Finding the biaxial strain in the (11-20) plane that gives ZnCd2Se3 (P3m1) a chosen in-plane stress

We want the in-plane stress of ZnCd2Se3 (P3m1) to equal −0.57 GPa, within 0.10 GPa. The setting we vary is the biaxial strain in the (11-20) plane. Each run is a PET-OMAD-S calculation in UPET. Keep in mind that only a few settings are available. They are -1.5, -0.75, +0.75 and +1.5 %.

First we try +1.5 %. We obtain 1.24 GPa. The current value is too high. Here the physics helps, since more stretching needs more tensile stress. The next setting is therefore −0.75 %. It gives −0.57 GPa. The result is close enough to the target of −0.57 GPa. We can stop the search now.